### Log: maximum zone-centre phonon frequency without LO shift of HfTa3C4 (Pm-3m) as a function of pressure

Goal: a maximum zone-centre phonon frequency without LO shift of 676.3 cm⁻¹ for HfTa3C4 (Pm-3m), within 1.0 cm⁻¹, by tuning the pressure. Calculations: r2SCAN in VASP. I can only run the calculations at 0, 2.5, 5 and 7.5 GPa.

Starting at 0 GPa, I get 656.3 cm⁻¹.

My starting point was already at the end of the range, and the result there was too low. That leaves only one direction to go, so the next run was 5 GPa, which gave 669.6 cm⁻¹.

By a straight line through the last two results, the target lies at about 7.5 GPa. I ran the nearest setting, 7.5 GPa, and got 676.0 cm⁻¹.

Close enough to 676.3 cm⁻¹. Search done.

All runs from this entry, in the order I carried them out, are in the table below.

| pressure (GPa) | max. phonon at Γ, no LO shift (cm⁻¹) |
|---|---|
| 0 | 656.3 |
| 5 | 669.6 |
| 7.5 | 676.0 |